For HgS (zinc blende), the thickness of a film with (110) faces is varied until the minimum direct gap comes to 0.353 eV, within 0.060 eV. The calculations use r2SCAN in VASP. Runs are possible at 4.2, 10.4, 16.6 and 22.9 Å only.

A first calculation at 10.4 Å yields 0.759 eV.
The value is too high, and a single point gives no direction. A second run at 22.9 Å gives 0.319 eV.
This is within the tolerance, and the search ends after two runs.